Goal: find the biaxial strain in the (0001) plane at which the mean nearest-neighbour distance of Li2NbBiO6 (R-3) equals 2.0563 Å to within 0.0020 Å. Method: SevenNet-0 calculations in SevenNet. For this question, the set of allowed settings is fixed: 0, +1.5, +3 and +4.5 %.

We start at 0 %. The result is 2.0093 Å.

The next run uses +1.5 % and gives 2.0333 Å. This choice follows from two facts: the value so far is too low, and stretching a crystal usually moves its atoms apart.

A linear estimate from the last two runs puts the target near +2.9 %. We use the closest available setting, +3 %. It gives 2.0450 Å.

A straight line through the last two runs reaches the target at about +4.4 %. The nearest available setting is +4.5 %, and it gives 2.0557 Å.

The value is close enough to the target of 2.0563 Å, so no further run is needed.